### Target strain normal to the plane for NiO (rock salt): a scan over biaxial strain in the (110) plane

This search looks for the biaxial strain in the (110) plane that brings the strain normal to the plane of NiO (rock salt) to 1.10 %. A deviation of up to 0.10 % is accepted. All runs use rigid-ion Morse in LAMMPS. Only the settings -1.6, -0.8, +0.8 and +1.6 % were available for the runs.

Run one is at +1.6 %, with a result of -0.99 %. The result so far is too low. It is known that a crystal that is stretched in a plane usually gets thinner across it. The next run therefore uses +0.8 %. It gives -0.51 %. The last two runs suggest, on a straight line, a setting of about -1.88 %. The closest available choice is -1.6 %, which gives 1.13 %. The tolerance is met, and the search stops after three runs.